This section identifies a crystal among 9 crystals that contain copper whose transverse speed of sound equals 2.2 km/s within 0.1 km/s. Each candidate is calculated in turn with PET-OMat-S in UPET 0.3.1.

The table below lists the mean atomic mass, which we know in advance for all candidates.

| candidate | structure | mean atomic mass (u) |
|---|---|---|
| Co5NiCu2 | P4/mmm | 60.06 |
| CoNiCu2 | P4mm | 61.18 |
| Al3Cu2Ag | P4/mmm | 52.65 |
| Al2CuRh | Heusler | 55.10 |
| Al8Ni5Cu2Ru | Cmmm | 46.09 |
| Al6Ni2CuPt3 | Cmmm | 77.34 |
| Ti2AlCu | Pmmm | 46.57 |
| AlCu2Mo | P4/mmm | 62.51 |
| Al2CoCu | I4/mmm | 44.11 |

The choice of candidates follows a trend seen in earlier results for crystals that contain copper. In these, a higher mean atomic mass usually comes with a lower transverse speed of sound. CoNiCu2 comes first, with a calculated transverse speed of sound of 2.8 km/s. To bring the value down, we move to Al6Ni2CuPt3, which has a higher mean atomic mass (77.34 u). Its result is 2.2 km/s. The value matches the target of 2.2 km/s within the tolerance, so this crystal ends the search after two runs.